# Finding the biaxial strain in the (0001) plane that gives Ni3SnPbS2 (R-3m) a chosen volume per atom

For Ni3SnPbS2 (R-3m), the volume per atom should reach 17.74 Å³, within 0.03 Å³. The biaxial strain in the (0001) plane needed is found with PBE in GPAW. The choice is limited to -1.2, 0, +1.2 and +2.4 %, since runs are possible only there.

The search starts at -1.2 %, which gives 17.37 Å³. 0 % comes next and gives 17.54 Å³. It was chosen because the value so far is too low and stretching a crystal usually gives it more volume.

By a straight line through the last two points the target lies at about +1.4 %. The run at +1.2 %, nearest to it, gives 17.73 Å³. The search therefore ends, since the result is within the tolerance.